Screening crystals with the wurtzite structure for a given maximum zone-centre phonon frequency without LO shift

The aim is to find, among 8 crystals with the wurtzite structure, one with a maximum zone-centre phonon frequency without LO shift of 344 cm⁻¹ (tolerance 20 cm⁻¹). Each candidate is calculated in turn with r2SCAN+D4 in the unnamed code. From earlier calculations, the candidates have the following mean nearest-neighbour distances:

<table>
<tr><th>candidate</th><th>mean nearest-neighbour distance (Å)</th></tr>
<tr><td>MgO</td><td>1.966</td></tr>
<tr><td>ZnS</td><td>2.325</td></tr>
<tr><td>GaN</td><td>1.939</td></tr>
<tr><td>SiC</td><td>1.879</td></tr>
<tr><td>CdS</td><td>2.535</td></tr>
<tr><td>BN</td><td>1.558</td></tr>
<tr><td>AlN</td><td>1.883</td></tr>
<tr><td>InP</td><td>2.547</td></tr>
</table>

For crystals with the wurtzite structure, earlier results mostly pair a larger mean nearest-neighbour distance with a lower maximum zone-centre phonon frequency without LO shift, and this guides the search. The first candidate is MgO, with a maximum zone-centre phonon frequency without LO shift of 542 cm⁻¹. Since the value is too high, we pick ZnS with its larger mean nearest-neighbour distance (2.325 Å) and obtain 345 cm⁻¹. That matches 344 cm⁻¹ within tolerance, and this crystal is the one looked for, found after two runs.